The share of Sb replaced by P at which the band gap of InAlSb2 (R3m) reaches 0.494 eV, within 0.010 eV, is sought by calculations with LDA in VASP. No settings other than 0, 16.7, 50, 83.3 and 100 % were considered in the runs.

The first calculation, at 100 %, results in 1.234 eV.

A value that is too high was obtained in the first run, which used the extreme setting. Only one side is therefore left, and 50 % is run next, giving 0.801 eV.

Linear estimation from the last two results gives about 15 %. At 16.7 %, the nearest setting available, 0.498 eV is obtained.

This result lies within the tolerance, so no further runs are made.